Sequential rVV10 calculations in the unnamed code are used to identify, among 8 crystals of space group P3m1 that contain oxygen, a crystal with an elastic constant C13 of 39.78 GPa within 1.00 GPa. Previously calculated formation energies for all candidates are as follows.

| candidate | formation energy (eV/atom) |
|---|---|
| PtSO | −0.5007 |
| PtTeO | −0.3236 |
| PtSeO | −0.3778 |
| W2MoO6 | −2.0165 |
| Pt4SeS3O4 | −0.4697 |
| Pt4Se3SO4 | −0.4086 |
| HfZnGe2O5 | −1.8570 |
| ZnGe2SnO5 | −1.2628 |

Earlier results for crystals of space group P3m1 that contain oxygen show that a higher formation energy mostly accompanies a higher elastic constant C13. This trend guides the choice of candidates. The first calculation, for Pt4Se3SO4, yields 48.91 GPa. This is above the target, so the next candidate has a lower formation energy: PtSO, with a formation energy of −0.5007 eV/atom. It gives 40.33 GPa. This is the crystal that was sought, and the search ends.